Using PET-OMAD-S in UPET, we determine the biaxial strain in the (100) plane at which ZrTi7Si8 (Amm2) attains a volume per atom of 14.65 Å³, to within 0.02 Å³. We compute this quantity only at -2.4, -1.6, -0.8 and 0 %.

We start at 0 % and obtain 14.75 Å³.

So far the value is too high. The known trend that stretching a crystal usually gives it more volume points toward -0.8 %, and the run there produces 14.65 Å³.

The result meets the tolerance, and no further runs are needed.